### Choosing the pressure for a desired lattice parameter c in Mg4Zn3O7 (R3m)

The lattice parameter c of Mg4Zn3O7 (R3m) depends on the pressure, and the task is to find the setting at which it equals 51.18 Å within 0.04 Å. All calculations use CHGNet 0.3.0 in the chgnet package. The calculations are possible at the settings 0, 2, 4 and 8 GPa and at no others.

The first calculation, at 0 GPa, gives 51.93 Å. So far the value is too high. Since pressure usually shortens the lattice parameters, the next setting should lie on the side that corrects this, and 4 GPa was chosen. It gave 51.51 Å. The last two runs define a straight line that crosses the target at about 7.1 GPa. Of the available settings, 8 GPa is closest, and it yields 51.17 Å. This is close enough to the target to end the search, which took three runs in total.